### Finding the pressure that gives Ga2B3As2N3 (Cm) a chosen volume per atom

For Ga2B3As2N3 (Cm), the question is at which pressure the volume per atom reaches 10.996 Å³, within 0.020 Å³. Calculations with PBE in VASP answer it one run at a time. It helps to keep in mind that the calculations cover just 0, 2, 4 and 6 GPa, and nothing beyond these settings.

The search opens at 0 GPa, with a result of 11.275 Å³.

With the current result too high, physics offers a clear hint: pressure lowers the volume per atom. Following that hint, the search moves to 4 GPa, which gives 11.000 Å³.

The value now falls within the accepted range around the target, so the search is complete after two runs.